Our goal is a maximum atomic spin moment of 3.78 μB, within 0.20 μB, among 12 crystals that contain platinum. We compute the maximum atomic spin moment of one candidate after another with PBE+U in VASP. The next table collects the volume per atom for each candidate, as found in earlier calculations.

| candidate | structure | volume per atom (Å³) |
|---|---|---|
| EuPt2Sn3 | Cmcm | 22.93 |
| Cr2In6PtO8 | R-3m | 15.75 |
| LiVPtO4 | Imma | 11.48 |
| Eu2Pt2Sn | P4/mbm | 24.87 |
| GdPtGe | Pnma | 20.19 |
| Mn7CuPt2O12 | C2 | 12.65 |
| Mn6PtGe2O9 | Fm-3m | 14.25 |
| Gd3Pt4Ge6 | P2_1/m | 19.67 |
| Ca7CoPt2O12 | C2 | 12.82 |
| GdPt3Si | P4/nmm | 18.88 |
| EuPt2C2 | Fddd | 15.13 |
| MnNiPt2O6 | Pbam | 11.32 |

Earlier results on crystals that contain platinum point to a trend: where the volume per atom is larger, the maximum atomic spin moment is mostly larger. This trend guides the choice.

First we calculate EuPt2C2, which gives a maximum atomic spin moment of 6.69 μB. That is too high, so we turn to a crystal with a smaller volume per atom: MnNiPt2O6, with 11.32 Å³. It gives 3.68 μB. The result lies within the tolerance of the target, which makes this the crystal we seek.